## The Debye temperature of crystals that contain cadmium: a screening

The task: among 13 crystals that contain cadmium, find a crystal with a Debye temperature of 360.14 K, within 7.00 K. UPET with PET-MAD-S 1.6 calculates one candidate after another.

Earlier calculations give the volume per atom of each candidate, as the following table lists.

\begin{tabular}{lr}
\hline
candidate & volume per atom (Å³) \\
\hline
BeCdTeSe (P3m1) & 25.69 \\
Cd2HgTeS2 (P3m1) & 28.66 \\
Zn2Cd2TeSe2S (P3m1) & 26.21 \\
MgCdHg2S4 (Pmm2) & 25.05 \\
Be2Cd4Te5Se (Pmm2) & 29.56 \\
CdGeCS (Pmm2) & 17.91 \\
CdPbAsP (P-4) & 28.38 \\
Cd2Hg5Se7 (R3m) & 29.53 \\
Zn3CdSeS3 (Amm2) & 21.74 \\
Zn3CdF8 (C2/m) & 12.34 \\
Cd2NF (R-3m) & 14.37 \\
CaCd (CsCl type) & 27.68 \\
Mg3CdSeS3 (Pmm2) & 24.12 \\
\hline
\end{tabular}

Earlier results for crystals that contain cadmium show that those with a larger volume per atom mostly have a lower Debye temperature, and this guides the choice of the next candidate. Starting with MgCdHg2S4, we find a Debye temperature of 187.05 K. This is too low, so the next candidate has a smaller volume per atom: Zn3CdF8, with 12.34 Å³. It gives 362.50 K. So the search ends here, with the crystal it looks for.